### Finding a target density among crystals of space group Pmm2

In this exercise I search 12 crystals of space group Pmm2 for a density of 4.25 g/cm³, within 0.20 g/cm³, calculating one candidate at a time with PBE in VASP. I list the known mean atomic mass for each candidate here.

| candidate | mean atomic mass (u) |
|---|---|
| Hf3SnO8 | 65.2 |
| HfTaNb2Si4 | 82.2 |
| W3MoN4 | 87.9 |
| Al5GaSb5As | 74.0 |
| Al4As3P | 45.5 |
| Si3SnPbC3 | 55.8 |
| In2SbP | 95.6 |
| ZnCdHg2SeS3 | 94.3 |
| Sc5In3N8 | 42.6 |
| Al3SbAsP3 | 46.3 |
| Al2SbAs | 62.7 |
| SnPbSe2 | 121.0 |

Among crystals of space group Pmm2, earlier results show that a higher mean atomic mass mostly comes with a higher density. So I use the mean atomic mass to decide which candidate to try. The first candidate is ZnCdHg2SeS3, and its density comes out as 6.09 g/cm³. Since the value is too high, I move to Al5GaSb5As, whose mean atomic mass is lower at 74.0 u. The result is 4.24 g/cm³. With this result I have found the crystal I was looking for.